# A crystal with a specified maximum zone-centre phonon frequency without LO shift from among crystals of space group P3m1

Calculations with SIESTA at the WC level were carried out candidate by candidate to find which of 10 crystals of space group P3m1 has a maximum zone-centre phonon frequency without LO shift of 264.06 cm⁻¹ within 20.00 cm⁻¹.

From earlier calculations, the mean nearest-neighbour distance is available for all candidates. These values are listed below.

```
candidate   mean nearest-neighbour distance (Å)
ZnHgTeSe                                  2.565
Zn3HgSeS3                                 2.380
GaBPN                                     1.784
Al2SbAs                                   2.533
CdHgSeS                                   2.574
Ga2SbAs                                   2.526
Zn2HgTe2Se                                2.625
HgPbS2                                    2.607
B2SbAs                                    2.140
In2SbAs                                   2.704
```

Since earlier results for crystals of space group P3m1 show that a larger mean nearest-neighbour distance mostly goes with a lower maximum zone-centre phonon frequency without LO shift, the candidates are chosen with this in mind.

For the first candidate, GaBPN, the calculation gives 906.05 cm⁻¹.

As the result is too high, ZnHgTeSe was taken next because of its larger mean nearest-neighbour distance, 2.565 Å, and it gives 211.86 cm⁻¹.

On a linear estimate, the target should be met at a mean nearest-neighbour distance near 2.506 Å. Ga2SbAs, with a mean nearest-neighbour distance of 2.526 Å, is the nearest of the remaining crystals and gives 253.10 cm⁻¹.

As this value agrees with 264.06 cm⁻¹ within the tolerance, this is the crystal sought, and the search ends here.